**A screen of crystals of space group R3m that contain nitrogen for a chosen volume per atom**

The question was which of 13 crystals of space group R3m that contain nitrogen had a volume per atom of 8.03 Å³, within 0.40 Å³. We calculated the volume per atom one candidate at a time, with LDA in SIESTA. The mean atomic mass was already known for every candidate. It is listed below.

| candidate | mean atomic mass (u) |
|---|---|
| InB4PN4 | 24.51 |
| RuWN | 99.64 |
| GaIn4N5 | 59.90 |
| GaB4PN4 | 20.00 |
| Hf2Ti2MoN5 | 61.87 |
| HfTiN2 | 63.59 |
| ScGaIn2N4 | 50.04 |
| ZnSiN2 | 30.37 |
| ScAlIn2N4 | 44.70 |
| SiGeN2 | 32.18 |
| ScAuIN | 95.71 |
| B2SbN | 39.35 |
| AlInSbN | 69.39 |

Earlier results for crystals of space group R3m that contain nitrogen showed a pattern. Those with a higher mean atomic mass mostly had a larger volume per atom. This guided the choice.

A first calculation on Hf2Ti2MoN5 gave a volume per atom of 10.08 Å³. This was too high. We picked ScGaIn2N4, with a lower mean atomic mass of 50.04 u. The result was 11.25 Å³. The result for ScGaIn2N4 moved away from the target. This went against the rule of thumb. So mean atomic mass was not all that counted. The search went on. Since the result is too high, the next candidate has a lower mean atomic mass. I chose ZnSiN2 (30.37 u), which gives 10.23 Å³. Above the target. A crystal with a lower mean atomic mass was needed. We took GaB4PN4 (20.00 u), which gave 7.91 Å³. This crystal met the target of 8.03 Å³. The search ended.